The aim is to find the share of Mg replaced by Cd at which Mg3As2 (Pn-3m) has a formation energy of −0.572 eV/atom, to within 0.020 eV/atom. Each trial setting is calculated with r2SCAN using VASP. Runs are available at 0, 16.7, 50, 83.3 and 100 % and at no other settings.

Starting at 83.3 %, we get a result of −0.104 eV/atom. The value lies above the target. One point does not show the direction of change, so we try 50 % next and get −0.325 eV/atom. Drawing a straight line through the last two points puts the target near 13 %. We run the closest available setting, 16.7 %, and obtain −0.519 eV/atom. From the last two results, a linear estimate places the target at roughly 8 %. The run at 0 %, the nearest available setting, yields −0.621 eV/atom. The target of −0.572 eV/atom is bracketed by the results of the adjacent settings 0 % and 16.7 %, and neither result lies within the tolerance. This ends the search without a match. The best available is 0 %, with −0.621 eV/atom, while a straight line between the two results gives about 8 % as the setting that would reach the target.